Calculations with r2SCAN in the unnamed plane-wave code are used to find out which pressure brings the density of Ca (fcc) to 1.587 g/cm³, to within 0.008 g/cm³. Only a fixed set of settings is available for the runs, namely 0, 0.5, 1 and 2 GPa.

The value at 0 GPa, the first setting tried, is 1.542 g/cm³.

The current result is too low. From physics it is known that pressure raises the density. Following this, the next run used 0.5 GPa and gave 1.585 g/cm³.

This meets the target of 1.587 g/cm³ within the tolerance, and the search ends.